# Tuning the minimum direct gap of Sn3Se2S4 (single layer) by biaxial strain in its plane

Runs with r2SCAN in VASP search for the biaxial strain in its plane that brings the minimum direct gap of Sn3Se2S4 (single layer) to 1.37 eV, within 0.01 eV. At 0, +0.75, +1.5 and +3 % a run is possible, and at no other setting.

The first run, at 0 %, gives 1.34 eV. Already at an end of the range, the first run gave a value that is too low. That leaves settings on one side only. Next is +0.75 %, which gives 1.36 eV. Close enough to 1.37 eV. The search stops after two runs.